The mean nearest-neighbour distance of SiP (single layer) depends on the biaxial strain in its plane. Which biaxial strain in its plane gives 2.281 Å, within 0.002 Å? LAK calculations in VASP 6.6.1 are used to find out. Runs are available only at -2, -1, 0, +1 and +2 %.

The first run is at 0 %. It gives 2.266 Å. The value is too low, and stretching a crystal usually moves its atoms apart. So +2 % comes next. It gives 2.282 Å. This meets the target of 2.281 Å. No further runs. Interpolating between the runs gives about +1.88 % for exactly 2.281 Å.